The task is to find, among 14 films that contain tin, a crystal whose ionisation energy is 4.455 eV, allowing a deviation of 0.100 eV. We calculate the candidates one after another with PBE+D3(BJ) in GPAW 26.7.0. It should be mentioned that the crystal structures were taken from an earlier relaxation with PBEsol. Before we begin, it is helpful to see the band gap of each candidate. The values in the table come from earlier calculations.

\begin{tabular}{lrrr}
\hline
candidate & crystal structure & film & band gap (eV) \\
\hline
GeSn(11-20) & wurtzite & 6.5 Å, H-capped & 1.7 \\
CdSnBiSb(11-20) & R3m & 4.7 Å & 0.6 \\
MgSnO2(010) & P2\_1/m & 3.5 Å & 1.7 \\
SnGeSiC(11-20) & P3m1 & 3.7 Å & 0.8 \\
Mg2Sn(110) & antifluorite & 4.8 Å & 0.5 \\
SnC(11-20) & wurtzite & 7.1 Å, H-capped & 2.8 \\
SnO2(100) & rutile & 4.8 Å & 1.8 \\
SiGe2Sn(11-20) & R3m & 4.1 Å, H-capped & 2.0 \\
Mg10Zn3Sn2O15(100) & – & 13 Å, Sn at the surface & 0.9 \\
GeSnO4(001) & P2\_1/c & 9.8 Å & 0.9 \\
Ge3Sn(11-20) & R3m & 8.3 Å, H-capped & 0.8 \\
Sn2PbO3(010) & P2\_1/m & 7.9 Å & 1.0 \\
Na2CdSnS4(001) & I-42m & 13.1 Å & 0.7 \\
ZnSnBi2(11-20) & R3m & 4.6 Å & 0.4 \\
\hline
\end{tabular}

Within films that contain tin, earlier results show that the ionisation energy is mostly higher when the band gap is larger. This observation guides the choice that follows.

The first candidate is SnGeSiC(11-20), with a calculated ionisation energy of 4.699 eV. This is too high, so we next choose a crystal with a smaller band gap: Na2CdSnS4(001), whose band gap is 0.7 eV. It gives 6.194 eV. Here the rule of thumb fails: the result for Na2CdSnS4(001) is further from the target. The band gap is a useful guide, but not a complete one. Since the value is too high, the next candidate should have a smaller band gap. We take ZnSnBi2(11-20) (0.4 eV) and find 4.237 eV. The last two results define a straight line, which reaches the target at a band gap of approximately 0.4 eV. The remaining candidate nearest to this is Mg2Sn(110), with 0.5 eV, and it gives 3.742 eV. This is a step in the wrong direction, although the rule of thumb suggested otherwise. The band gap is clearly not all that counts, as the case of Mg2Sn(110) shows. Since the value is too low, the next candidate should have a larger band gap. We take CdSnBiSb(11-20) (0.6 eV) and find 4.518 eV. This crystal therefore meets the target of 4.455 eV, and the search is complete. It took five runs.